This search goes through 15 crystals that contain antimony one at a time, calculating the density with PET-OMAD-S in UPET, until one reaches 4.99 g/cm³ within 0.20 g/cm³. For all candidates the mean atomic mass is already available:

```
candidate	mean atomic mass (u)
Lu4Sb2AsP (P2/m)	131.16
ScAlSb2 (R3m)	78.86
GaIn2SbAs2 (I-4m2)	95.16
GeBiSbSe4 (I-4m2)	102.75
CdSnSb2 (R3m)	118.66
Tl2CdSnSb4 (Cm)	140.87
Mg3SbP (Pmm2)	45.13
B12Bi2SbAs3P6 (Pm)	45.00
SrCd2Sb2 (P-3m1)	111.19
AlGa2InSb4 (R3m)	96.04
Ga2In3Sb3As2 (Imm2)	99.90
AlBSb2 (P3m1)	70.33
PbSb (WC type)	164.48
Mg4Ag3AuSb4 (P-43m)	92.07
MgSiSb2 (R-3m)	73.98
```

The choice is guided by earlier results for crystals that contain antimony: in these, a higher mean atomic mass usually comes with a higher density. First up is Lu4Sb2AsP: its density comes out at 9.03 g/cm³. That is too high, so next is a crystal with a lower mean atomic mass: Mg3SbP, at 45.13 u. It gives 3.00 g/cm³. A linear estimate from the last two points suggests a mean atomic mass near 73.52 u. The closest remaining candidate is MgSiSb2, at 73.98 u, giving 5.22 g/cm³. From the last two runs, a linear estimate points to a mean atomic mass of about 70.99 u. AlBSb2, with 70.33 u, is closest among the rest and yields 5.06 g/cm³. So this is the one, and the search is complete after four runs.